# Hg4Pt (Im-3m): lattice parameter a as controlled by share of Hg replaced by Mg

Target: a lattice parameter a of 6.3836 Å ± 0.0040 Å for Hg4Pt (Im-3m). The setting varied is share of Hg replaced by Mg, and each run is a PBE calculation in VASP 6.6.1. The available settings are limited to 0, 5, 12.5 and 25 %.

The search begins at 25 %, which yields 6.3084 Å. An undershoot at the very first run, which used the outermost setting, leaves a single direction open. Moving one step in that direction, to 5 %, gives 6.3700 Å. A straight line through the last two runs reaches the target at about 0.6 %. The nearest available setting is 0 %, which gives 6.3816 Å. The value is accepted, being within the tolerance, and the search ends.

For reference, the runs are summarised below in the order in which they were performed.

```
share replaced (%),a (Å)
25,6.3084
5,6.3700
0,6.3816
```